At which biaxial strain in the (001) plane does the volume per atom of Si3Ge4Sn (P-43m) reach 23.617 Å³, within 0.060 Å³? This is answered by calculations with PBE in CP2K. Within this protocol, a run can be made at each of -2, -1, 0, +1 and +2 %, and at no setting outside this list.

A first calculation at 0 % returns 23.923 Å³. The present result is too high, and stretching a crystal usually gives it more volume. This points to -1 % as the next setting. There the value comes out at 23.613 Å³. This value satisfies the tolerance, so the protocol stops at this point.